Among 9 crystals of four elements, the aim was a density of 8.27 g/cm³ to within 0.10 g/cm³. Each candidate was calculated in turn with SevenNet-0 in SevenNet 0.13.0. The table gives the mean atomic mass of each candidate, known in advance.

```
candidate	structure	mean atomic mass (u)
CsTiTlF6	P3m1	55.46
Sr2VInO6	Fm-3m	43.70
K5AuCS	R3m	54.57
TaNbMoP3	Amm2	77.12
Sr3ZrHf2O9	P4/mmm	57.00
YGa6InN8	C2/m	45.88
Sr3Hf2PbO9	P-3m1	64.74
ZnAl4CdO8	Cm	29.55
KLaCd2O4	P4/mmm	58.35
```

We relied on a trend seen earlier for crystals of four elements, where those with a higher mean atomic mass mostly also had a higher density.

We started with KLaCd2O4, which gave 5.75 g/cm³.

This was too low, so the next candidate had a higher mean atomic mass: TaNbMoP3, at 77.12 u. It gave 8.29 g/cm³.

This was the crystal the search had been looking for, found after two runs.